This search varies the biaxial strain in the (001) plane for In2AsN (P-4m2). The target is a density of 6.24 g/cm³, give or take 0.01 g/cm³. The calculations use r2SCAN in VASP. Runs are possible only at -3, -2, -1 and 0 %.

The first run, at 0 %, gives 6.19 g/cm³. The value so far is too low. We know that stretching a crystal usually lowers its density. This points to -2 % as the next setting. It gives 6.28 g/cm³.

A linear estimate from the last two runs points to about -1.1 %. We run at -1 %, the closest setting available. The result is 6.24 g/cm³. This is within the tolerance of the target, 6.24 g/cm³. The search ends here, after three runs.